At what strain along [0001] under uniaxial stress does KSnS2 (R-3m) get a volume per atom of 26.32 Å³, within 0.01 Å³? Calculations with PET-OMat-S in UPET 0.3.1 answer that. Settings other than 0, +1, +2 and +3 % could not be run, so only those values are covered.

At +3 %, the first calculation comes out at 26.43 Å³. Given that stretching a crystal usually gives it more volume and that the result is too high, +2 % is next. That run returned 26.32 Å³. That is within tolerance of the target, so the search stops here.